Using TM in VASP 6.6.1, the strain along [001] under uniaxial stress is varied until the volume per atom of BN (zinc blende) lies within 0.007 Å³ of 5.919 Å³. Runs are possible at 0, +1.2, +2.4 and +3.6 % only, so the answer has to be one of these settings.

The first run, at 0 %, gives 5.875 Å³.

It is known that stretching a crystal usually gives it more volume. With the current value too low, this points to +1.2 %, and the result there is 5.919 Å³.

That result lies close enough to 5.919 Å³, so no further run is needed.